The pressure required for a set volume per atom in NaAlSi (P4/nmm)

Problem: find the pressure for which the volume per atom of NaAlSi (P4/nmm) equals 18.84 Å³ within a tolerance of 0.10 Å³. Calculations use PET-OMAD-S in UPET. Consider only 0, 2, 4 and 6 GPa, since runs at any other setting are not possible here.

At 0 GPa, the calculation yields 20.55 Å³. The current result is too high. It is known that pressure lowers the volume per atom. The search therefore moves to 2 GPa, which gives 19.58 Å³. From the last two runs, a linear estimate gives 3.5 GPa. The run at the nearest setting, 4 GPa, yields 18.84 Å³. Since this agrees with the target 18.84 Å³ within the tolerance, the search stops here.